Here the search runs over crystals, not settings: 13 crystals that contain germanium, each calculated in turn with r2SCAN in the unnamed code, until one has an effective hole mass of 0.37 mₑ within 0.07 mₑ.

From earlier calculations we already know the band gap for each candidate:

```
candidate	band gap (eV)
HfTiSiGeO8 (Pm)	2.297
Si2GeCO8 (C2)	5.528
Mg2SiGeP4 (I-4)	1.729
GeC2O6 (C2)	5.276
TiGeN2O (Cc)	2.968
GeC7 (P-43m)	2.645
Mg2GeSnAs3P (P1)	1.313
Ti3GeO8 (C2/m)	1.855
Si3GeO8 (P2/m)	4.887
SiGeSn2O8 (P2/m)	2.341
Cd2SiGeAs3P (P1)	0.873
Hf3Ge3N8 (Cc)	2.878
Mg2GeSnAs4 (I-4)	1.105
```

Earlier results show a rule for crystals that contain germanium: if the band gap is larger, the effective hole mass is mostly larger too. The choice follows this rule.

The calculation for TiGeN2O, the first candidate, gives 1.93 mₑ. Too high. We pick a crystal with a smaller band gap, Mg2GeSnAs4 (1.105 eV), and get 0.21 mₑ. A straight line through the last two results puts the target at a band gap of about 1.278 eV. Of the crystals left, Mg2GeSnAs3P (1.313 eV) comes nearest, and it gives 0.24 mₑ. Since the value is too low, the next candidate has a larger band gap: Mg2SiGeP4 with 1.729 eV, giving 0.36 mₑ. That is close enough to the target of 0.37 mₑ, so this crystal is the answer.